## Finding the right share of Si replaced by Ti for a target band gap of SiO2 (P3_221)

At what share of Si replaced by Ti is the band gap of SiO2 (P3_221) equal to 4.27 eV, within 0.10 eV? We settle this with PBEsol calculations in VASP 6.6.1. Only the settings 0, 33.3, 66.7 and 100 % can actually be computed here.

At 0 %, the first result is 5.70 eV.

We started at the edge of the range and landed too high. From here the search can only go one way, so we try 33.3 %. This gives 4.27 eV.

The run at 33.3 % gives 4.27 eV, close enough to 4.27 eV, and we stop after two runs.